For Zn4SeS3 (P-43m), we search for the pressure that brings the volume per atom to 17.6 Å³, allowing a deviation of 0.1 Å³. All runs use LDA in SIESTA. Only the following settings are available for runs: 0, 5, 10 and 15 GPa.

A first calculation at 0 GPa yields 19.8 Å³. At this stage the value is too high. Physics helps with the next step: pressure lowers the volume per atom. We therefore choose 5 GPa, which gives 18.7 Å³.

Drawing a straight line through the last two results, we expect the target near 10.0 GPa. We run at 10 GPa, the closest setting available, and obtain 17.9 Å³. Not far enough yet. The next setting along the same direction is 15 GPa, and it gives 17.2 Å³. The available settings 10 GPa and 15 GPa are neighbours, and the target of 17.6 Å³ lies between their results, yet neither result is within the tolerance. The closest of the two is 10 GPa, with 17.9 Å³. A straight line between the two results reaches the target at about 12.1 GPa.